At which biaxial strain in the (001) plane does the band gap of AlGa2InO6 (Cm) reach 2.12 eV, within 0.01 eV? This section answers the question with PBEsol calculations in Quantum ESPRESSO 7.5. Calculations are available only at -1.6, -0.8, 0, +0.8 and +1.6 %.

Beginning at 0 %, the calculation returns 2.31 eV. This is too high, and a single run does not show which direction lowers it, so a second run is made at -0.8 %. It gives 2.36 eV. The direction was wrong, so the setting is changed to +1.6 % on the other side. There the value is 2.12 eV. The value falls within the tolerance, which ends the search after three runs.